We want to find the biaxial strain in the (0001) plane at which the minimum direct gap of Ba2LaSbO6 (R-3) reaches 5.954 eV, within 0.010 eV. To answer this, we run calculations with HSE06@PBE in GPAW 26.7.0. For the geometry, we rely on a prior relaxation with PBEsol. We can only run the calculations at -1.5, -1, -0.5 and 0 %.

We start at -0.5 % and obtain 5.986 eV. This is too high, and one run does not show which way to move, so we make a second run at -1.5 %. It gives 6.083 eV.

Drawing a straight line through the last two results, we place the target at about -0.17 %. At 0 %, the nearest setting we can use, the result is 5.936 eV. The search ends here without a setting that works. Between -0.5 % and 0 % the result crosses 5.954 eV, but both values fall outside the tolerance. Of the two, 0 % comes closest with 5.936 eV. A straight line between them hits the target at roughly -0.18 %.